This search goes through 12 films that contain oxygen to find one with an ionisation energy of 6.9 eV within 0.1 eV. The calculations use PBEsol in CP2K 2026.2, one crystal at a time. These calculations start from structures that had previously been relaxed with HSE06. For each candidate, the band gap is already known from previous calculations. The values are:

\begin{tabular}{lrrr}
\hline
candidate & crystal structure & film & band gap (eV) \\
\hline
TeO2(100) & P2\_12\_12\_1 & 6.4 Å & 2.57 \\
Sc6TeO12(10-11) & R-3 & 11.8 Å & 2.97 \\
LaTaO4(110) & Cmc2\_1 & 7.6 Å & 3.77 \\
Ca2Ge3O8(110) & C2/m & 15.4 Å & 3.03 \\
Ba3MoO6(010) & C2/m & 6.0 Å & 2.63 \\
Ba2Cu2O3(100) & C2/m & 19.4 Å & 1.67 \\
NbGaO4(001) & P2/c & 4.9 Å & 2.65 \\
SrZnO2(010) & Pnma & 6.6 Å & 1.77 \\
Ba2Sn3O8(110) & C2/m & 17.1 Å & 1.89 \\
LaNbO4(110) & C2/c & 4.9 Å & 4.29 \\
HfO2(010) & Pnma & 9.9 Å & 3.85 \\
Mg2V2O7(110) & C2/m & 15.1 Å & 2.83 \\
\hline
\end{tabular}

Earlier results for films that contain oxygen show that those with a larger band gap mostly have a higher ionisation energy. This guides the choice of the next candidate.

1. For Ba3MoO6(010), the first crystal calculated, the result is 4.4 eV.
2. This is too low, so a crystal with a larger band gap is next: LaNbO4(110), whose band gap is 4.29 eV. It gives 6.9 eV.

Since this is within the tolerance of the target, no further crystals need to be examined.